For MgGeN2 (P3m1), the biaxial strain in the (0001) plane is varied until the minimum direct gap equals 0.457 eV within 0.010 eV. Each run uses r2SCAN+D3(BJ) in VASP 6.6.1. Only the settings -0.75, 0, +0.75 and +1.5 % are accessible to the calculations.

At +0.75 %, the first calculation yields 0.544 eV. The result exceeds the target, and one run gives no direction. The second run, at -0.75 %, yields 0.718 eV. Fitting a straight line to the last two results puts the target near +1.50 %. The run is made at +1.5 %, the nearest available setting, and gives 0.455 eV. The value is within the tolerance. The search ends.